Finding the crystal among crystals that contain germanium with the wanted effective electron mass

The task is to pick out, from 9 crystals that contain germanium, one with an effective electron mass of 0.321 mₑ within 0.010 mₑ. The candidates are calculated singly with PBE in SIESTA. For the geometry, we relied on structures relaxed earlier with PBEsol. We already have the band gap for all candidates from earlier work, as follows.

```
candidate   structure  band gap (eV)
Si3Ge3N8           R3           3.01
Zr2HfGeO8        Pmmm           1.32
LaTaSiGeO8      I-4m2           3.08
ZrSi5Ge6           C2           0.39
HfGe2N4            Pm           1.56
HfGe5N4O6          Cm           1.41
HfSi3Ge2N8         Pm           2.73
HfGeO4         P2_1/m           4.04
ZrHfGeSnO8       Pmmm           1.20
```

Among crystals that contain germanium, a larger band gap has mostly gone with a larger effective electron mass in earlier results, so that is our guide here.

Our first calculation, for Zr2HfGeO8, gives 0.362 mₑ. The result is above the target, so the next pick has a smaller band gap. That is ZrHfGeSnO8, with 1.20 eV, and it gives 0.319 mₑ. That matches the target of 0.321 mₑ, so this crystal is our answer and the search is done.